At which biaxial strain in its plane does the minimum direct gap of ZrHf3Se8 (single layer) come to 0.59 eV, within 0.01 eV? We answer this with WC runs in FLEUR. We take structures that were relaxed beforehand with PBE, not with the method of these calculations. We can run the calculations only at 0, +0.75, +1.5 and +2.25 %.

Starting point 0 %. Result: 0.50 eV. The first run uses a setting at the edge of the range and falls short. With settings left on one side only, the search moves to +1.5 %, which yields 0.67 eV. We fit a straight line to the last two runs, which hits the target near +0.79 %. The run at +0.75 %, closest to that, gives 0.59 eV. That lies close enough to 0.59 eV, and the search ends after three runs.